This entry seeks a crystal with an effective electron mass of 0.785 mₑ, within 0.040 mₑ, among 14 crystals that contain zirconium. Each candidate is calculated in turn with PBE, using Quantum ESPRESSO. All structures used here had first been relaxed with PBEsol.

For each candidate, the band gap has already been calculated. The values are as follows.

```
candidate	structure	band gap (eV)
Zr3HfS8	P-4m2	0.835
ZrSi2GeO8	Cmm2	2.507
Ba2ZrHfO6	P4/mmm	3.360
SrZr2PbO6	Amm2	3.607
ZrTiO4	P2_1/m	3.097
ZrSi4GeN8	F-43m	2.915
Ba2ZrTiO6	Amm2	2.827
ZrHfPb2O6	R3m	3.086
ZrHfSiGeO8	I-4	4.377
ZrHf2SiO8	I-4m2	4.251
ZrHfPb2O6	Fm-3m	2.479
Mg2ZrHfO6	Fm-3m	0.819
BaSrZr2O6	Amm2	3.324
Zr3Hf2O10	C2/m	3.530
```

Among crystals that contain zirconium, a larger band gap has mostly gone with a larger effective electron mass in earlier results, and the choice is guided by this.

The first calculation, for Mg2ZrHfO6, yields 0.246 mₑ.

The result falls short of the target. The next candidate is therefore ZrHfPb2O6 (Fm-3m), whose band gap is larger at 2.479 eV, and it yields 0.274 mₑ.

The value lies below the target, so Zr3Hf2O10, whose band gap of 3.530 eV is larger, is calculated next, giving 0.870 mₑ.

From the last two results, a linear estimate suggests a band gap of about 3.380 eV. The remaining candidate nearest to this is Ba2ZrHfO6 (3.360 eV), giving 0.512 mₑ.

The band gap of the wanted crystal should lie between 3.360 eV and 3.530 eV, on the evidence of the results so far and the rule behind the search. No untried candidate is to be found there, so the search stopped after four runs. The nearest result was 0.870 mₑ, for Zr3Hf2O10.